Selection among crystals that contain aluminium by volume per atom

A crystal with a volume per atom of 10.731 Å³ within 0.600 Å³ is sought among 10 crystals that contain aluminium. The calculations, performed one candidate at a time, employ SevenNet-0 in SevenNet. The candidates and their known mean atomic mass are listed as follows.

```
candidate   structure  mean atomic mass (u)
AlCu        CsCl type                    45
Lu2AlBiO6        I4/m                    68
InAlN2           R-3m                    42
AlGaInP3         P3m1                    51
Al2In3As4P       Imm2                    73
Al4BSb5          Imm2                    73
La2VAlO6       P4/mmm                    45
Al3In2N5         Immm                    38
AlIn3C2O2        P3m1                    53
CdAl2O4          Cmcm                    33
```

As earlier results for crystals that contain aluminium show, candidates whose mean atomic mass is higher usually have a volume per atom that is larger as well. The search is steered by this trend.

Calculation of the volume per atom of AlIn3C2O2, the first candidate, gives 15.783 Å³. This result is too high, so a crystal with a lower mean atomic mass is chosen next: InAlN2, with a mean atomic mass of 42 u. It gives 10.764 Å³. With this result, the desired crystal has been found after two runs in total.